To find the strain along [11-20] under uniaxial stress at which ZnO (wurtzite) has a mean nearest-neighbour distance of 1.973 Å within 0.001 Å, runs at several settings are calculated with PET-MAD-S 1.6 in UPET. Calculations are available only at -2, -1, 0, +1 and +2 %.

At 0 %, the first calculation gives 1.970 Å.

The value found up to this point is too low. Stretching a crystal usually moves its atoms apart, so the search moves to +2 %, where the result is 1.973 Å.

This meets the target of 1.973 Å within the tolerance, which ends the search.